For Al2AsP (R3m), which biaxial strain in the (11-20) plane brings the volume per atom to 20.93 Å³, give or take 0.06 Å³? We find out by running PET-OMAD-S+D3(BJ) in UPET 0.3.1. Keep in mind that the runs are limited to -3.6, -2.4, -1.2 and 0 %.

A first run at 0 % comes out at 21.06 Å³. We are too high at the moment. Recall that stretching a crystal usually gives it more volume. Following that, we try -2.4 % next, which gives 20.44 Å³. Between -2.4 % and 0 % lies the answer, so we go to -1.2 % next. The result is 20.75 Å³. So the search ends without a match. Between -1.2 % and 0 % the result crosses 20.93 Å³, yet both results miss the tolerance. We report 0 %, which gives 21.06 Å³, as the closest. A linear estimate puts the target at about -0.5 %.